The question is which of 10 point defects in crystals that contain molybdenum reaches a change in volume per atom of -1.22 %, within 0.10 %. Each candidate is calculated in turn, with rev-vdW-DF2 in VASP 6.6.1. The distance to the site's neighbours of every candidate is known from earlier calculations:

| candidate | crystal structure | defect | mean distance to neighbours (Å) |
|---|---|---|---|
| NbW2MoSe8 | P-6m2 | 12.5% Bi | 2.776 |
| Mo4Te5S3 | Pm | As-doped, cell of 24 atoms | 2.558 |
| NbMoTe2Se2 | P-6m2 | Fe-doped, cell of 24 atoms | 2.491 |
| TiMoSe4 | P-6m2 | Al-doped, cell of 24 atoms | 2.583 |
| Mo2SeS3 | P3m1 | Cl-doped, cell of 24 atoms | 2.499 |
| NbMo3Te3Se5 | P3m1 | 20% As | 2.553 |
| Mo2Te2SeS | P3m1 | In-doped, cell of 24 atoms | 2.784 |
| Ta3MoSe8 | Cm | 6.25% P | 2.453 |
| TaMoTe4 | P-6m2 | Fe-doped, cell of 24 atoms | 2.652 |
| MoSeS | P-3m1 | Te-doped, cell of 36 atoms | 2.702 |

Among point defects in crystals that contain molybdenum, a larger distance to the site's neighbours mostly goes with a larger change in volume per atom, according to earlier results. We use this to choose the next candidate. NbMo3Te3Se5 with 20% As is calculated first. The change in volume per atom is -1.06 %. The last result is too high, so the search moves to a smaller distance to the site's neighbours. Cl-doped Mo2SeS3 (2.499 Å) gives -1.16 %. This is the crystal we were looking for. No further candidate is needed.